# A prescribed shortest interatomic distance for Te (P3_121) and the pressure required to reach it

For Te (P3_121), the pressure is sought at which the shortest interatomic distance amounts to 2.844 Å, with a tolerance of 0.002 Å. Calculations with r2SCAN in the unnamed code serve to find it. The settings open to calculation are restricted to -1, 0, 0.3, 0.7, 1.5, 7.5 and 10 GPa.

The starting point is 0.7 GPa, for which 2.839 Å is found.

The value obtained is too low. To establish which way to go, a further run is carried out at -1 GPa, which yields 2.784 Å.

This step proved to be in the wrong direction. The next calculation, on the opposite side at 1.5 GPa, gives 2.851 Å.

No setting meets the tolerance. The settings 0.7 GPa and 1.5 GPa are neighbours, and their results enclose the target of 2.844 Å without either coming close enough. Of the two, 0.7 GPa comes closest, giving 2.839 Å. Interpolating linearly between them, the target would be reached at about 1.03 GPa.

All runs described in the preceding paragraphs are collected in the following table, in the order in which they were performed.

| pressure (GPa) | shortest distance (Å) |
|---|---|
| 0.7 | 2.839 |
| -1 | 2.784 |
| 1.5 | 2.851 |